YS (rock salt): finding the biaxial strain in the (001) plane that gives the wanted density

The question is at what biaxial strain in the (001) plane the density of YS (rock salt) reaches 5.01 g/cm³, to within 0.01 g/cm³. It is answered by calculations with PBEsol in the unnamed plane-wave code. Worth bearing in mind that runs are limited to -1.6, -0.8, 0, +0.8 and +1.6 %.

The first run, at 0 %, gives 4.94 g/cm³.

Current result too low. Physically, stretching a crystal usually lowers its density. That points towards −0.8 %, which returns 5.01 g/cm³.

That is near enough to 5.01 g/cm³. Search finished after two runs.